## Setting share of S replaced by Te so that BaS (rock salt) has the wanted longitudinal speed of sound

This search concerns BaS (rock salt): which share of S replaced by Te gives a longitudinal speed of sound of 3.955 km/s, within 0.050 km/s? Each run is a PBEsol calculation in VASP. Only the settings 0, 25, 50, 75 and 100 % are available, so the search is limited to these values.

At 0 %, the first result is 4.281 km/s.

The value from the first run, made at the extreme setting, is too high. With only one direction left, we take 25 % next. The result is 3.946 km/s. The value lies within the tolerance of the target, so no further runs are needed.